# Searching among crystals that contain chromium for a given density

Worked exercise: from a list of 11 crystals that contain chromium, identify one with a density of 6.750 g/cm³, give or take 0.300 g/cm³. The calculations use PET-OMat-S in UPET and are done one by one. For every candidate the mean atomic mass is known beforehand, as listed here.

| candidate | mean atomic mass (u) |
|---|---|
| TaNb2Cr3C6 (P-6) | 49.6 |
| VCrN2 (P6_3/mmc) | 32.7 |
| TiCrSb2 (P-3m1) | 85.8 |
| LiCrC2O6 (R32) | 17.9 |
| Cr2Te3 (R-3) | 97.4 |
| Cr2CuS4 (P2/m) | 42.3 |
| Ta3CrMo2N6 (C2/m) | 72.6 |
| RbCr5S8 (C2/m) | 43.0 |
| Li2CrO3 (Cc) | 19.0 |
| Cr4W3MoN8 (P-3m1) | 60.5 |
| TiTa2CrW2 (C2/m) | 138.2 |

Among crystals that contain chromium, a higher mean atomic mass has mostly gone with a higher density in earlier results, and this guides which candidate to try.

The first candidate is TiTa2CrW2, whose density comes out at 13.985 g/cm³. That is too high, so we turn to a crystal with a lower mean atomic mass: Cr4W3MoN8, whose mean atomic mass is 60.5 u. It gives 10.763 g/cm³. To bring the value down, we move to Li2CrO3, whose mean atomic mass of 19.0 u is lower. Its result is 3.700 g/cm³. Drawing a straight line through the two most recent results, we expect the target near a mean atomic mass of 36.9 u. The closest remaining candidate is VCrN2, at 32.7 u, which yields 6.473 g/cm³. With this result we have found the crystal sought, and the search ends.